# Selecting a crystal from crystals that contain nitrogen by its mean nearest-neighbour distance

The aim is to find which of 10 crystals that contain nitrogen has a mean nearest-neighbour distance of 2.35 Å, within 0.02 Å. The mean nearest-neighbour distance is calculated for one candidate at a time, with PET-OMat-S in UPET. The following table lists the mean atomic mass, which is known for every candidate.

| candidate | structure | mean atomic mass (u) |
|---|---|---|
| In3B5N8 | C2 | 31.9 |
| Sr2ZrHfN4 | C2/m | 62.6 |
| GaIn2N3 | P3m1 | 56.9 |
| Al2BN3 | P3m1 | 17.8 |
| Si5GeP7N | Pm | 31.7 |
| AlWN2 | Pmm2 | 59.7 |
| Ti3Nb2VN6 | Amm2 | 38.7 |
| V3Al3N8 | R3 | 24.7 |
| Lu3InN4 | P4/mmm | 87.0 |
| ZrTi3N4 | R-3m | 36.4 |

For crystals that contain nitrogen, earlier results link mean atomic mass and mean nearest-neighbour distance. Those with a higher mean atomic mass mostly have a larger mean nearest-neighbour distance. This relation guides the choice.

The first candidate, In3B5N8, gives 1.59 Å. Since the result is too low, Lu3InN4 is chosen next for its higher mean atomic mass of 87.0 u. It yields 2.35 Å. This value is within the tolerance. The search thus ends after two runs with this crystal.